This search covers 14 point defects in crystals that contain zirconium. The goal is a maximum gap near the Fermi level of 3.07 eV, within 0.10 eV. Each candidate is calculated in turn with PBEsol in the unnamed code.

The table below lists the distance to the site's neighbours of each candidate. These values come from earlier calculations.

<table>
<tr><th>candidate</th><th>crystal structure</th><th>defect</th><th>mean distance to neighbours (Å)</th></tr>
<tr><td>ZrTiP2Cl2</td><td>–</td><td>Ga-doped, sheet, cell of 36 atoms</td><td>2.972</td></tr>
<tr><td>ZrSiO4</td><td>C2</td><td>16.7% Ga</td><td>1.856</td></tr>
<tr><td>SrZrTeO6</td><td>P312</td><td>Ti-doped, cell of 54 atoms</td><td>1.975</td></tr>
<tr><td>Ba3ZrHf2O9</td><td>P4/mmm</td><td>Bi-doped, cell of 30 atoms</td><td>2.216</td></tr>
<tr><td>ZrSiC2</td><td>R3m</td><td>Al-doped, cell of 28 atoms</td><td>2.107</td></tr>
<tr><td>Zr2AuIrSn2</td><td>R3m</td><td>Ru-doped, cell of 24 atoms</td><td>2.705</td></tr>
<tr><td>SrZrO3</td><td>Pnma</td><td>Ta-doped, cell of 40 atoms</td><td>2.014</td></tr>
<tr><td>ZrSO</td><td>P4/nmm</td><td>Sc-doped, cell of 24 atoms</td><td>2.151</td></tr>
<tr><td>Zr3Ni3Sb4</td><td>I-43d</td><td>Pt-doped, cell of 40 atoms</td><td>2.729</td></tr>
<tr><td>ZrTi3O8</td><td>P2</td><td>N-doped, cell of 24 atoms</td><td>2.030</td></tr>
<tr><td>ZrHfTi2O8</td><td>Pm</td><td>La-doped, cell of 48 atoms</td><td>2.329</td></tr>
<tr><td>Zr3GeO8</td><td>Cmmm</td><td>N-doped, cell of 24 atoms</td><td>2.109</td></tr>
<tr><td>ZrHfO4</td><td>I-4m2</td><td>Ta-doped, cell of 30 atoms</td><td>2.008</td></tr>
<tr><td>ZrHf3O8</td><td>P-4m2</td><td>Ta-doped, cell of 48 atoms</td><td>1.995</td></tr>
</table>

Candidates are chosen with one trend in mind. In earlier results for point defects in crystals that contain zirconium, those with a larger distance to the site's neighbours mostly show a smaller maximum gap near the Fermi level. The first candidate is Ru-doped Zr2AuIrSn2. Its maximum gap near the Fermi level comes out as 1.16 eV. The result is below the target. The next candidate should have a smaller distance to the site's neighbours. That is Sc-doped ZrSO, at 2.151 Å, which gives 0.78 eV. This goes against the rule of thumb. Sc-doped ZrSO moved the result away from the target. Factors other than the distance to the site's neighbours play a part. As the result falls short of the target, the next candidate has a smaller distance to the site's neighbours. Ti-doped SrZrTeO6 (1.975 Å) yields 2.65 eV. This lies below the target. Next is ZrSiO4 with 16.7% Ga, whose distance to the site's neighbours is smaller, at 1.856 Å. Its result is 3.08 eV. This crystal reaches 3.07 eV within the tolerance. The search stops here.